**Picking one of the films with (001) faces by its maximum atomic spin moment**

Among 13 films with (001) faces, we are looking for one whose maximum atomic spin moment is 0.8 μB, to within 0.1 μB. Each candidate is calculated in turn with PBEsol in SIESTA. The atomic positions and cell shapes were relaxed in advance, using PBE. Earlier calculations give us a starting point: the density of states near the Fermi level of each candidate, shown in the table below.

```
candidate        crystal structure                     film  DOS within 0.2 eV of the Fermi level (states/eV per atom)
Fe2CuAuBi2(001)              P-4m2                   15.2 Å                                                       1.05
TiV3O8(001)                   Immm                    9.8 Å                                                       0.39
FeB(001)                      Pnma                    6.0 Å                                                       0.62
Ni2Cu3(001)                   Immm                   19.0 Å                                                       1.05
Mn3Ni2O5(001)                    –  11 Å, Ni at the surface                                                       0.78
AlCo2Ni2Pt(001)                  –  13 Å, Al at the surface                                                       1.16
Cr3Fe2B5(001)                    –   7 Å, Fe at the surface                                                       0.69
Fe(001)                        bcc                    7.1 Å                                                       1.03
AlCo2Cu2(001)               I4/mmm                   21.9 Å                                                       1.14
Co2Ni2PdPt(001)                  –  13 Å, Pd at the surface                                                       1.31
Ni3Pd2(001)                   Immm                   20.3 Å                                                       1.77
Ti3Al2Cu(001)                 P2/m                    6.8 Å                                                       1.36
Fe2N(001)                     Pbcn                    9.5 Å                                                       0.97
```

Among films with (001) faces, a higher density of states near the Fermi level usually goes with a smaller maximum atomic spin moment, according to earlier results. This helps us decide which candidate to try next.

The search opens with Fe(001), whose calculated maximum atomic spin moment is 3.1 μB.

Too high. The next candidate should have a higher density of states near the Fermi level, so we pick Ni3Pd2(001), with 1.77 states/eV per atom, and get 0.8 μB.

This is the crystal we were looking for.